**Target mean nearest-neighbour distance of Ga2InCuO4 (P-6m2): scan in biaxial strain in the (10-10) plane**

Target: mean nearest-neighbour distance of Ga2InCuO4 (P-6m2) equal to 2.014 Å (tolerance 0.002 Å). Varied: biaxial strain in the (10-10) plane. Method: PBE, CP2K. Runs exist for -1.6, -0.8, 0, +0.8 and +1.6 % only. Other settings are not covered.

At 0 %, the first calculation yields 2.010 Å. +0.8 % is chosen next. The value so far is too low, and stretching a crystal usually moves its atoms apart. The run with +0.8 % gives 2.014 Å. This is within the tolerance, and the search ends.